Search over share of W replaced by Ta for a target mean nearest-neighbour distance in W3MoS8 (Cm)

For W3MoS8 (Cm) we set out to find the share of W replaced by Ta at which its mean nearest-neighbour distance reaches 2.408 Å, within 0.002 Å, by calculation with PBE+D3(BJ) in VASP. The calculations could only be carried out at 0, 33.3, 66.7 and 100 %, so the answer has to be read from these settings.

Our starting point was 0 %, where the calculation gave 2.404 Å. After the first run, made at an extreme of the range, came out too low, the direction of the search was fixed, and the following run at 66.7 % produced 2.420 Å. The results at 0 % and 66.7 % lie on either side of the target, so we continued at 33.3 %, between them, obtaining 2.408 Å. That is close enough to the target of 2.408 Å, and no further runs were needed.